### Looking through zinc-doped crystals for a given substitution energy

Among 14 zinc-doped crystals, I searched for one with a substitution energy of 4.8 eV, to within 0.2 eV, calculating candidates one by one with MACE-MPA-0+D3(BJ) in MACE. I list the change in volume per atom of each candidate here, as known from earlier calculations.

```json
[
  {"candidate": "ScAlN2", "crystal structure": "R-3m", "defect": "Zn-doped, cell of 32 atoms", "change in volume (%)": 1.49},
  {"candidate": "Sb4Te5Se", "crystal structure": "R-3m", "defect": "Zn-doped, cell of 30 atoms", "change in volume (%)": -1.80},
  {"candidate": "AlAgO2", "crystal structure": "Pna2_1", "defect": "Zn-doped, cell of 32 atoms", "change in volume (%)": 0.75},
  {"candidate": "ZrO2", "crystal structure": "P2_1/c", "defect": "Zn-doped, cell of 24 atoms", "change in volume (%)": 0.60},
  {"candidate": "AlPO4", "crystal structure": "C222_1", "defect": "Zn-doped, cell of 24 atoms", "change in volume (%)": 6.72},
  {"candidate": "AlGaO3", "crystal structure": "R3", "defect": "Zn-doped, cell of 40 atoms", "change in volume (%)": 0.27},
  {"candidate": "InP", "crystal structure": "I-4m2", "defect": "Zn-doped, +2% biaxial strain in the (001) plane, cell of 32 atoms", "change in volume (%)": -1.31},
  {"candidate": "AlGaInP3", "crystal structure": "P3m1", "defect": "Zn-doped, cell of 36 atoms", "change in volume (%)": 0.16},
  {"candidate": "AlCuO2", "crystal structure": "R-3m", "defect": "Zn-doped, +0.8% biaxial strain in the (0001) plane, cell of 28 atoms", "change in volume (%)": 0.16},
  {"candidate": "Al2Ga4InSb7", "crystal structure": "Cm", "defect": "Zn-doped, cell of 28 atoms", "change in volume (%)": -0.18},
  {"candidate": "GaCuSe2", "crystal structure": "I-42d", "defect": "Zn-doped, cell of 32 atoms", "change in volume (%)": 0.03},
  {"candidate": "GaSe", "crystal structure": "P6_3/mmc", "defect": "Zn-doped, cell of 32 atoms", "change in volume (%)": 0.99},
  {"candidate": "Li5NbO5", "crystal structure": "C2/m", "defect": "Zn-doped, cell of 33 atoms", "change in volume (%)": 1.02},
  {"candidate": "InSe", "crystal structure": "P6_3/mmc", "defect": "Zn-doped, cell of 32 atoms", "change in volume (%)": -0.46}
]
```

I rely on a trend seen in earlier results for zinc-doped crystals: those with a larger change in volume per atom mostly have a higher substitution energy.

Starting with Zn-doped ZrO2, I obtain a substitution energy of 9.7 eV. Too high, so I move to a smaller change in volume per atom and pick Zn-doped Sb4Te5Se (−1.80 %). The result is 0.1 eV. Going by a straight line through the last two results, the target lies near a change in volume per atom of −0.62 %. The closest remaining candidate is Zn-doped InSe, at −0.46 %, which gives 0.4 eV. To bring the value up I go to a larger change in volume per atom: Zn-doped AlGaO3 at 0.27 % gives 4.9 eV. So this is the one, found after four runs.